# The effective electron mass of crystals that contain sulfur and a search for a target value

Which of 10 crystals that contain sulfur has an effective electron mass of 0.40 mₑ, within 0.02 mₑ? Calculations in GPAW with PBEsol answer this, one candidate after another.

The table below gives the minimum direct gap for each candidate. These values come from earlier calculations.

```
candidate      structure  minimum direct gap (eV)
Mg2ZnCdS4             Cm                     2.04
MgAg2GeS4            I-4                     1.09
AlAuSeS               Cc                     1.67
Ba3Nb4Pb3S16        C2/m                     1.52
MgCd3Se2S2          Amm2                     1.07
Zn2HgS3       I2_12_12_1                     0.71
SiSnS4                C2                     1.60
Pb4Te2SeS             Cm                     0.89
Na2Mg2CS            P4mm                     0.87
Ge3Te2S               Cm                     0.43
```

Within crystals that contain sulfur, crystals with a larger minimum direct gap mostly show a larger effective electron mass. This comes from earlier results. It guides which candidate we try.

1. The first crystal tried is Ge3Te2S. The result is 0.18 mₑ.
2. Since the result is too low, the next candidate has a larger minimum direct gap. It is Pb4Te2SeS, whose minimum direct gap is 0.89 eV. The calculation gives 0.40 mₑ.

The value meets the target of 0.40 mₑ. The search ends with this crystal.